# Solution: choosing one of the crystals of space group P4/nmm by its minimum direct gap

I search 8 crystals of space group P4/nmm for a minimum direct gap of 1.6 eV, allowing 0.1 eV. One candidate at a time, I compute the minimum direct gap with vdW-DF-C09 in SIESTA. From earlier calculations, the candidates have the following formation energies.

| candidate | formation energy (eV/atom) |
|---|---|
| LaCuSeO | -2.12 |
| SrPbF4 | -3.26 |
| YIO | -3.17 |
| SnPbO2 | -1.29 |
| BaSnO2 | -1.95 |
| SrPbH4 | -0.25 |
| SrPbCl4 | -2.04 |
| WO3 | -2.32 |

Among crystals of space group P4/nmm, a higher formation energy has mostly gone with a smaller minimum direct gap in earlier results, and this guides my choice.

I start with BaSnO2, whose minimum direct gap comes out as 2.1 eV.

The result is above the target. Next I try SnPbO2, whose formation energy is higher (-1.29 eV/atom), and obtain 1.6 eV.

That matches the target of 1.6 eV within the tolerance, so I stop here.